We wish to determine the strain along [0001] under uniaxial stress for which Al5GaN6 (P3m1) has a uniaxial stress of 5.9 GPa, allowing a tolerance of 0.8 GPa. Each trial is a calculation with LDA, carried out in CP2K 2026.2. The admissible settings for a run are -2.4, -1.2, +1.2 and +2.4 %. No other values can be treated.

At +1.2 %, the initial run gives 4.2 GPa.

As the value found so far is too low and more stretching needs more tensile stress, the search continues with +2.4 %. The result at this setting is 8.4 GPa. The search ends without a suitable setting. The results for +1.2 % and +2.4 %, which are adjacent settings, lie on either side of 5.9 GPa, yet neither is within the tolerance. Of the two, +1.2 % comes closest, giving 4.2 GPa. Interpolating linearly between them, one would reach the target at about +1.7 %.